For GaP (zinc blende), the question is which biaxial strain in the (111) plane yields a maximum zone-centre phonon frequency without LO shift of 365 cm⁻¹, within 1 cm⁻¹. The answer is sought through PBEsol calculations performed with VASP. The runs were restricted to -3, -2, -1 and 0 %, and no other settings can be evaluated.

The search begins at 0 %, which gives 357 cm⁻¹. An extreme setting was used for the first run, and the resulting value fell short of the target. The remaining settings all lie on one side of it. Of these, -2 % came next and gave 373 cm⁻¹. On a linear estimate from the last two runs, about -1.0 % is required. The run at -1 %, closest to this, gives 365 cm⁻¹. The value is sufficiently close to the target of 365 cm⁻¹, and the search is complete after three runs.